Among 9 crystals of space group I4_1/amd, a crystal with a density of 7.2 g/cm³, within 0.1 g/cm³, is sought. The candidates are calculated individually with PET-MAD-S 1.6 in UPET. Known values of mean atomic mass for the candidates are listed in the following table.

```
candidate,mean atomic mass (u)
ScPO4,23.3
NaScSe2,56.5
TiSnO4,38.4
MgWO4,45.4
SrWO4,55.9
TiNb,70.4
CaWO4,48.0
HfO2,70.2
La2BiTe,153.6
```

The selection is guided by a trend seen in earlier results for crystals of space group I4_1/amd: those with a higher mean atomic mass tend to have a higher density.

SrWO4 is calculated first. Its density is 5.5 g/cm³. Since the value falls short of the target, the next candidate has a higher mean atomic mass. This is TiNb (70.4 u), which yields 6.6 g/cm³. The last value being too low, La2BiTe follows, with a higher mean atomic mass of 153.6 u. It returns 7.2 g/cm³. With this result inside the tolerance, the crystal is identified and the search stops.